Control of the in-plane stress of ReW (Cmmm) through the biaxial strain in the (100) plane

This section finds the biaxial strain in the (100) plane that gives ReW (Cmmm) an in-plane stress of 4.46 GPa, within 1.00 GPa. All runs used r2SCAN as implemented in GPAW. Only -2, -1, +1 and +2 % are available as settings for the runs.

Starting at -2 %, we obtain -10.54 GPa.

It is known that more stretching needs more tensile stress. The result so far was too low, so the next setting was -1 %. This gave -5.07 GPa.

From a straight line through the last two results, the target lies at about +0.7 %. At +1 %, the closest setting, the value is 4.77 GPa.

This is within the tolerance, and the search ends.